**MgCo6Si3Ge3 (P-6m2): adjusting biaxial strain in the (0001) plane to obtain a required density**

At which biaxial strain in the (0001) plane does the density of MgCo6Si3Ge3 (P-6m2) reach 6.81 g/cm³, within 0.03 g/cm³? This is determined here through PBE calculations in VASP. The runs were restricted to -2.4, -1.2, 0, +1.2 and +2.4 %, and no other settings can be evaluated.

The first run, at -2.4 %, gives 7.21 g/cm³. At this stage the result is too high. It is known that stretching a crystal usually lowers its density. The search therefore moves to -1.2 %, where the value is 7.07 g/cm³. On a linear estimate from the last two runs, about +1.0 % is required. The run at +1.2 %, closest to this, gives 6.81 g/cm³. The target is thereby reached within the tolerance, which ends the search after a total of three runs.